Search over the share of N replaced by C for TaWN2 (Pmm2), target lattice parameter b 2.97 Å, tolerance 0.01 Å. Method WC, program SIESTA. Runs can be set up at 0, 25, 50, 75 and 100 %. Intermediate settings are not possible.

First run at 0 %: 2.90 Å. The starting setting was the end of the available range, and its value was too low. The search can move in one direction only. Next: 25 %, giving 2.92 Å. Right direction, too short a step. Run at 75 %: 2.95 Å. The step was in the right direction but fell short. At 100 % the result is 2.97 Å. That meets the target 2.97 Å within tolerance. Search stopped after four runs.

Runs, in chronological order:

| share replaced (%) | b (Å) |
|---|---|
| 0 | 2.90 |
| 25 | 2.92 |
| 75 | 2.95 |
| 100 | 2.97 |